Picking one of the crystals of space group Cmmm that contain oxygen by its minimum direct gap

Among 12 crystals of space group Cmmm that contain oxygen, which one has a minimum direct gap close to 0.278 eV? We accept anything within 0.040 eV. Each run is a PBE calculation in VASP 6.6.1. Here is the formation energy of each candidate. We know these from earlier calculations.

```
candidate   formation energy (eV/atom)
WMoO6                          -2.0119
Ca3ZrSn2O9                     -2.4493
HfSnO4                         -2.5914
HfSn3O8                        -2.1037
Sc2TaNbO8                      -3.1067
HfTeO4                         -2.1550
YSc2Al3O9                      -2.9787
Ba3Ti2PbO9                     -2.6248
Ti2Sn3O10                      -2.1790
Mg3GeO4                        -2.1275
NaLiTa2O6                      -2.6451
NbGaO4                         -2.3069
```

Here is a rule of thumb for crystals of space group Cmmm that contain oxygen. When the formation energy is higher, the minimum direct gap is mostly smaller. Earlier results support this, and we use it to choose.

The search begins with HfTeO4. Its minimum direct gap is 1.804 eV. Too high. We move to WMoO6, whose formation energy is higher at -2.0119 eV/atom. That gives 0.258 eV. That is close enough to the target. This crystal is the one, and it took two runs to find.